## Crystals that contain sulfur screened by mean nearest-neighbour distance

The task is to find, among 13 crystals that contain sulfur, one with a mean nearest-neighbour distance of 3.0017 Å, within 0.0200 Å. Candidates are calculated one after another with r2SCAN in VASP.

Each candidate is listed with its mean atomic mass, which is known beforehand.

| candidate | structure | mean atomic mass (u) |
|---|---|---|
| TaCu3S4 | P-43m | 62.48 |
| Be2SeS | I-42d | 32.26 |
| Cu2SiSeS2 | Imm2 | 49.71 |
| PdS | P4_2/m | 69.24 |
| Sn2Pb4Te4SeS | Cm | 140.64 |
| Pt4Se3S | P-1 | 131.16 |
| ScMn3S4 | Pm-3m | 42.25 |
| ZnSnS2 | P4/mmm | 62.05 |
| MnCdS2 | P-3m1 | 57.87 |
| Mn2CdSe2S | Imm2 | 68.71 |
| ScGe3H3S6 | R3m | 35.25 |
| MgHg2Te2S | P3m1 | 118.79 |
| Lu2SO2 | P-3m1 | 82.80 |

The choice is guided by earlier results for crystals that contain sulfur, in which a higher mean atomic mass mostly goes with a larger mean nearest-neighbour distance.

We start with MgHg2Te2S, which gives 2.6534 Å. The value is too low. Sn2Pb4Te4SeS, whose mean atomic mass is higher at 140.64 u, comes next and gives 2.9923 Å. That is within the tolerance, so the search ends with this crystal.